Biaxial strain in the (0001) plane as a route to a target volume per atom in Zr6NiTe2 (P-62m)

Calculations with SevenNet-0 in SevenNet are used to find the biaxial strain in the (0001) plane at which Zr6NiTe2 (P-62m) has a volume per atom of 21.9 Å³. A deviation of up to 0.1 Å³ is accepted. The search is limited to the settings 0, +1.2, +2.4 and +3.6 %, since runs are possible there and nowhere else.

The search starts at 0 %. The result is 21.4 Å³. So far the result is too low. It is known that stretching a crystal usually gives it more volume. This points to +1.2 % as the next setting, which gives 21.6 Å³.

The direction was right, but the step was too short. Going further to +3.6 % gives 22.1 Å³. A linear estimate from the last two runs points to about +2.6 %. The closest setting on offer is +2.4 %. It gives 21.9 Å³. This is within the tolerance, and the search ends after four runs.